**Which of the crystals of space group F-43m that contain tin comes closest to a target minimum optical phonon frequency?**

We look for a crystal with a minimum optical phonon frequency of 102.10 cm⁻¹, give or take 1.00 cm⁻¹, among 9 crystals of space group F-43m that contain tin. The calculations use r2SCAN in GPAW and are done for one candidate at a time. Earlier calculations give the mean nearest-neighbour distance of each candidate, listed in the table below.

| candidate | mean nearest-neighbour distance (Å) |
|---|---|
| LiCdPtSn | 2.8358 |
| Li2AuSn | 2.8122 |
| Sc2CuSn | 2.9572 |
| LiMgPdSn | 2.8007 |
| LiMgAuSn | 2.8740 |
| Li2AgSn | 2.8379 |
| LiMgAgSn | 2.8964 |
| LiCdAuSn | 2.9225 |
| LiMgPtSn | 2.7934 |

We can be guided by a trend seen before in crystals of space group F-43m that contain tin: those with a larger mean nearest-neighbour distance mostly have a lower minimum optical phonon frequency.

The first candidate is LiCdPtSn, and its minimum optical phonon frequency comes out as 106.85 cm⁻¹. Too high. We therefore choose LiMgAuSn, whose mean nearest-neighbour distance is larger (2.8740 Å), and find 102.13 cm⁻¹. This is the crystal we were looking for, so the search ends after two runs.